Our aim is a density of 5.532 g/cm³ for ZrO2 (P2_1/c), within 0.007 g/cm³. The setting to vary is the biaxial strain in the (001) plane, and each run is a SevenNet-l3i5 calculation in SevenNet 0.13.0. Runs can be done at 0, +0.75, +1.5 and +2.25 %, but not at any setting in between or beyond.

The first run, at 0 %, gives 5.574 g/cm³. The value we have is too high, and we know that stretching a crystal usually lowers its density. That points us to +1.5 %. This run gives 5.486 g/cm³. Drawing a straight line through the last two points puts the target near +0.72 %, so we run at +0.75 %, the closest setting available, and get 5.531 g/cm³. This result is close enough, so no further runs are needed.